Target: Young's modulus of 266.14 GPa, tolerance 8.00 GPa, among 9 crystals that contain indium. Young's modulus is computed per candidate, using r2SCAN in VASP 6.6.1.

For each candidate, mean nearest-neighbour distance is already known from earlier calculations:

```
candidate,mean nearest-neighbour distance (Å)
Al2InNi3 (P-3m1),2.46
InAu2Sn (P-6m2),2.83
LaIn (CsCl type),3.43
ScInO3 (cubic perovskite),2.18
InB3N4 (P-43m),1.71
GaIn2SbP2 (P3m1),2.51
Al3InN4 (P-43m),1.94
AlInO2 (I4mm),1.98
In4GeP2Te (I-42m),2.63
```

For crystals that contain indium, a larger mean nearest-neighbour distance has mostly gone with a lower Young's modulus in earlier results. That trend steers the selection. Run 1, AlInO2: 114.95 GPa. This lies below the target. A crystal with a smaller mean nearest-neighbour distance is tried next: InB3N4, at 1.71 Å. The result is 375.92 GPa. The last two points, joined by a straight line, reach the target at mean nearest-neighbour distance ≈ 1.82 Å. Next Al3InN4 (1.94 Å): 267.28 GPa. That matches the target of 266.14 GPa, so this crystal is the answer. Search closed after three runs.